This section determines the biaxial strain in the (0001) plane required for ScGaCu2O4 (P-3m1) to reach a density of 5.30 g/cm³ within 0.02 g/cm³. All runs were performed in the unnamed code at the PBE level. Runs can be carried out at -3, -1.5, 0, +1.5 and +3 % and at no other settings.

An initial calculation at 0 % resulted in 5.19 g/cm³. Because stretching a crystal usually lowers its density, a result that is too low indicates on which side the next setting lies. -1.5 % was therefore run, giving 5.31 g/cm³. With this result inside the tolerance, the search was concluded after two runs. Interpolation between the runs indicates that exactly 5.30 g/cm³ would be reached at about -1.38 %.